It was to be found which of 9 crystals that contain germanium reaches a volume per atom of 20.10 Å³, within 0.50 Å³. For this, the candidates were calculated one at a time with PBEsol, using VASP. The mean atomic mass is already known for every candidate and is listed below:

<table>
<tr><th>candidate</th><th>structure</th><th>mean atomic mass (u)</th></tr>
<tr><td>Si2Ge2SnC</td><td>I-4m2</td><td>55.36</td></tr>
<tr><td>Hf3GeO8</td><td>Pmm2</td><td>61.34</td></tr>
<tr><td>Sr2Ag2SiGe</td><td>Pmm2</td><td>81.95</td></tr>
<tr><td>Ge2SeS</td><td>P4/mmm</td><td>64.07</td></tr>
<tr><td>Ge2Sn</td><td>antifluorite</td><td>87.99</td></tr>
<tr><td>TiPt7Si5Ge3</td><td>Pm</td><td>110.73</td></tr>
<tr><td>GeSnO4</td><td>I4_1md</td><td>42.56</td></tr>
<tr><td>HfSiGePbO8</td><td>Imm2</td><td>51.20</td></tr>
<tr><td>SiGe3</td><td>P-4m2</td><td>61.49</td></tr>
</table>

For crystals that contain germanium, a higher mean atomic mass has been found in earlier results to go mostly with a larger volume per atom. The choice was guided by this. The first calculation was done for HfSiGePbO8 and gave a volume per atom of 10.86 Å³. Too low a result was obtained, and the next candidate, Ge2Sn, was picked for its higher mean atomic mass of 87.99 u. Its result is 24.73 Å³. The last two results, joined by a straight line, reach the target at a mean atomic mass of about 75.71 u. The candidate nearest to this, Sr2Ag2SiGe (81.95 u), gave 23.48 Å³. By a linear estimate through the last two results, the target lies at a mean atomic mass of about 65.62 u. Among the remaining candidates, Ge2SeS is closest, at 64.07 u, and gave 20.32 Å³. This agrees with the target of 20.10 Å³ within the tolerance, and the search was concluded with this crystal. In total, four runs were made.